Which of 13 films that contain vanadium has a density of states near the Fermi level of 0.486 states/eV per atom, within 0.040 states/eV per atom, is determined by calculating the density of states near the Fermi level of one candidate at a time with PBEsol in Quantum ESPRESSO 7.5. Earlier calculations give the following values of mean nearest-neighbour distance for the candidates.

<table>
<tr><th>candidate</th><th>crystal structure</th><th>film</th><th>mean nearest-neighbour distance (Å)</th></tr>
<tr><td>V2Ni3Si4(111)</td><td>–</td><td>9 Å, V at the surface</td><td>2.3053</td></tr>
<tr><td>TaVO4(100)</td><td>Cmmm</td><td>9.8 Å</td><td>1.9147</td></tr>
<tr><td>NbVO4(100)</td><td>I-4m2</td><td>3.9 Å</td><td>1.8619</td></tr>
<tr><td>Ta2V(110)</td><td>I4/mmm</td><td>4.5 Å</td><td>2.5137</td></tr>
<tr><td>VMoC2(10-10)</td><td>R-3m</td><td>4.3 Å</td><td>1.9509</td></tr>
<tr><td>VO2(001)</td><td>rutile</td><td>7.0 Å</td><td>1.8200</td></tr>
<tr><td>VNiPt(001)</td><td>–</td><td>8 Å, Pt at the surface</td><td>2.4447</td></tr>
<tr><td>V2PC(11-20)</td><td>P6_3/mmc</td><td>6.1 Å</td><td>2.0646</td></tr>
<tr><td>NbV2Si6(001)</td><td>C222</td><td>19.2 Å</td><td>2.4843</td></tr>
<tr><td>MgSc2V2Cd(100)</td><td>Cmmm</td><td>3.8 Å</td><td>2.4840</td></tr>
<tr><td>NbVCO(11-20)</td><td>R3m</td><td>6.1 Å</td><td>1.9815</td></tr>
<tr><td>VPt2(010)</td><td>Immm</td><td>3.8 Å</td><td>2.5399</td></tr>
<tr><td>Sc2V(11-20)</td><td>P-6m2</td><td>9.4 Å</td><td>2.7726</td></tr>
</table>

Earlier results for films that contain vanadium show that those with a larger mean nearest-neighbour distance mostly have a higher density of states near the Fermi level. This guides the choice of candidates.

VPt2(010) is calculated first. Its density of states near the Fermi level is 1.794 states/eV per atom.

The result is too high. The next candidate therefore has a smaller mean nearest-neighbour distance: VO2(001), at 1.8200 Å, which gives 0.473 states/eV per atom.

The value is within the tolerance of the target, so this is the crystal that was looked for, and two runs were needed.